### Finding a crystal with a wanted substitution energy among bismuth-doped crystals

Here we look for a crystal with a substitution energy of 7.3 eV, within 0.2 eV, among 13 bismuth-doped crystals. One candidate at a time is calculated with PBEsol using VASP. From earlier calculations we already know the distance to the site's neighbours of each candidate. The table lists them.

```
candidate	crystal structure	defect	mean distance to neighbours (Å)
Sr2ZnN2	I4/mmm	Bi-doped, cell of 25 atoms	2.69
TiMoN2	P-6m2	Bi-doped, cell of 36 atoms	2.36
Ge2SnSe2S	P3m1	Bi-doped, cell of 24 atoms	2.94
SnSb2Te4	–	Bi-doped, sheet, cell of 28 atoms	3.13
Mn2CoNiSb2	R3m	Bi-doped, cell of 24 atoms	2.56
BeSe	wurtzite	Bi-doped, −3% biaxial strain in the (0001) plane, cell of 36 atoms	2.40
SnPbTe2	P4/mmm	Bi-doped, cell of 32 atoms	3.16
MgTe	Imm2	Bi-doped, +0.5% biaxial strain in the (110) plane, cell of 32 atoms	2.85
Ti3VO8	Cmmm	Bi-doped, cell of 24 atoms	2.25
Zn2TeSe	P-4m2	Bi-doped, cell of 32 atoms	2.62
RuTe2	Pa-3	Bi-doped, cell of 24 atoms	2.97
SiGe	zinc blende	Bi-doped, cell of 32 atoms	2.70
Sn4Se3S5	R3m	Bi-doped, cell of 24 atoms	2.79
```

For bismuth-doped crystals, earlier results show a common pattern: when the distance to the site's neighbours is larger, the substitution energy is mostly lower. Let's use that to pick candidates. As a first try, Bi-doped RuTe2 gives 2.6 eV. This is too low, so a crystal with a smaller distance to the site's neighbours is taken next: Bi-doped TiMoN2, with 2.36 Å. It gives 7.2 eV. That value is close enough to the target of 7.3 eV, and this crystal is the one the search was after. It took two runs.